Which of 12 crystals of three elements has a formation energy of −0.23 eV/atom, within 0.04 eV/atom? Candidates are calculated one by one, using PBE in VASP 6.6.1. Each candidate's mean atomic mass is known in advance, as shown here.

```json
[
  {"candidate": "ZrTiO4", "structure": "P2_12_12", "mean atomic mass (u)": 34},
  {"candidate": "In2PdSn", "structure": "P3m1", "mean atomic mass (u)": 114},
  {"candidate": "GdHf2Ge2", "structure": "I4/mmm", "mean atomic mass (u)": 132},
  {"candidate": "Ti2V6C5", "structure": "R-3m", "mean atomic mass (u)": 35},
  {"candidate": "Ni4SnAs10", "structure": "R3m", "mean atomic mass (u)": 74},
  {"candidate": "InNi3Sn3", "structure": "Cm", "mean atomic mass (u)": 92},
  {"candidate": "La2GaCu", "structure": "P4/mmm", "mean atomic mass (u)": 103},
  {"candidate": "Ta4Ni4Si7", "structure": "I4/mmm", "mean atomic mass (u)": 77},
  {"candidate": "NdCo3Sn6", "structure": "Pmmn", "mean atomic mass (u)": 103},
  {"candidate": "Mn2NiO3", "structure": "P-3m1", "mean atomic mass (u)": 36},
  {"candidate": "Zn2CdO3", "structure": "P3m1", "mean atomic mass (u)": 49},
  {"candidate": "LuNi3Si7", "structure": "R-3c", "mean atomic mass (u)": 50}
]
```

In crystals of three elements, earlier calculations show the formation energy tending to be higher when the mean atomic mass is higher. Candidates are chosen with this in mind.

Starting with Ta4Ni4Si7, the formation energy comes out at −0.56 eV/atom.

This is below the target, so a crystal with a higher mean atomic mass was chosen next: InNi3Sn3, whose mean atomic mass is 92 u. It gives −0.20 eV/atom.

This is the crystal sought, and the search ends after two runs.